The task is to bring the density of InP (zinc blende) to 4.58 g/cm³, within 0.01 g/cm³, by changing the biaxial strain in the (110) plane. Each run is a GFN1-xTB calculation in tblite 0.8.0. We can only run the calculation at -2.25, -1.5, -0.75 and 0 %. No other settings are available.

The first setting is 0 %. It gives 4.54 g/cm³.

The last run gives a value that is too low. The next setting follows from the fact that stretching a crystal usually lowers its density. It is -0.75 %, and it gives 4.58 g/cm³. The result lies within the tolerance of the target value. We stop.